**Search among crystals of the CdI2 type for a specified mean nearest-neighbour distance**

This memo reports a search among 11 crystals of the CdI2 type for one with a mean nearest-neighbour distance of 2.49 Å, to within 0.02 Å. Candidates are calculated one after another with r2SCAN+rVV10 using VASP. Listed below is the mean atomic mass of each candidate, known in advance.

| candidate | mean atomic mass (u) |
|---|---|
| NiO2 | 30 |
| MgCl2 | 32 |
| BaSn2 | 125 |
| CrSe2 | 70 |
| CuBr2 | 74 |
| PdTe2 | 121 |
| NiTe2 | 105 |
| MoS2 | 53 |
| ZrTe2 | 115 |
| PtTe2 | 150 |
| TaSe2 | 113 |

Among crystals of the CdI2 type, a higher mean atomic mass has mostly gone with a larger mean nearest-neighbour distance in earlier results, and the search uses this as a guide.

Starting with NiTe2 gives a mean nearest-neighbour distance of 2.58 Å.

Too high. Moving to a lower mean atomic mass, the next candidate is CuBr2 (74 u), which gives 2.56 Å.

Next, CrSe2, picked for its lower mean atomic mass of 70 u because the last value was too high. It returns 2.49 Å.

Since this crystal fits, the search stops after three runs.